# Reaching a chosen in-plane stress in Ni4SiGe3 (Pm) by adjusting biaxial strain in the (001) plane

For Ni4SiGe3 (Pm), we search for the biaxial strain in the (001) plane that yields an in-plane stress of −3.76 GPa, allowing a deviation of 0.60 GPa. Each trial is a calculation with r2SCAN in VASP 6.6.1. The calculations, however, can only be carried out at -2, -1, +1 and +2 %, and at no other settings.

The first run, at −1 %, gives −2.68 GPa. The result up to this point is too high. It is known that more stretching needs more tensile stress, so the setting has to be shifted accordingly, and with −2 % the calculation gives −5.48 GPa. In the end, no setting qualifies. The target of −3.76 GPa falls between the results for the adjacent settings −2 % and −1 %, and both lie outside the tolerance. The closest result belongs to −1 %, namely −2.68 GPa, and linear interpolation between the two indicates that the target would be met at about −1.4 %.